Selection of a crystal by minimum direct gap among crystals that contain sulfur

Which of 11 crystals that contain sulfur has a minimum direct gap of 1.6 eV within 0.1 eV? Candidates are calculated one after the other with PBEsol in VASP. Geometry relaxation had been carried out with PBE and was not repeated here.

The mean atomic mass of each candidate is already known and is listed below.

```
candidate  structure  mean atomic mass (u)
LiPS3           C2/m                  26.8
BiSbTe2S        C2/m                 123.6
Li3PS4         I-42m                  22.5
CsK5S6          Amm2                  43.4
MgCdS2          P3m1                  50.2
GaAuS3          C2/c                  72.6
Na2S            Pnma                  26.0
InCuGeS4         I-4                  54.2
HfTiS4            Pc                  59.1
CaMg2HgS4        R3m                  52.2
LiScS2          R-3m                  29.0
```

Earlier results for crystals that contain sulfur show that those with a higher mean atomic mass mostly have a smaller minimum direct gap. This guides the choice of candidates. For MgCdS2, the first candidate, the calculated minimum direct gap is 1.8 eV. Too high. Moving to a higher mean atomic mass, the next run is HfTiS4 (mean atomic mass 59.1 u), with a result of 0.6 eV. From a straight line through the two most recent results, the target lies at a mean atomic mass of about 51.7 u. The next run is therefore CaMg2HgS4 (mean atomic mass 52.2 u), giving 1.6 eV. This is the required crystal. The search is complete after three runs.